**Finding the pressure that gives K2S (antifluorite) the right band gap**

The aim here is to find the pressure at which the band gap of K2S (antifluorite) reaches 2.20 eV, within 0.05 eV. Calculations with PBEsol in the unnamed plane-wave code provide the answer. Because runs can only be performed at -2, -1, 0, 0.3, 0.7, 1.5, 3, 5, 7.5 and 10 GPa, the question comes down to choosing among these settings.

A first calculation at -2 GPa yields 2.03 eV.

Since the opening run was already at an extreme setting and fell short, the search could only move in one direction from there. It turned next to 0 GPa, which yields 2.35 eV.

Fitting a straight line to the last two points puts the target near -0.94 GPa. At -1 GPa, the nearest setting available, the result is 2.21 eV.

That is within the tolerance, so the search ends there, after three runs.

For reference, all of these runs are collected here in the sequence in which they were made.

```
pressure (GPa)	band gap (eV)
-2	2.03
0	2.35
-1	2.21
```